At which pressure does K3NaCr2O8 (P-3m1) reach a lattice parameter a of 5.858 Å, within 0.020 Å? Runs with PBE in VASP answer this. We can compute at 0, 1.5, 3 and 6 GPa, and at no setting in between.

The starting run, at 0 GPa, yields 5.950 Å.

As pressure usually shortens the lattice parameters, a value that is too high calls for a step toward 1.5 GPa. That run gives 5.853 Å.

That meets the target of 5.858 Å within tolerance. Search closed after two runs.

For exactly 5.858 Å, interpolation gives about 1.42 GPa.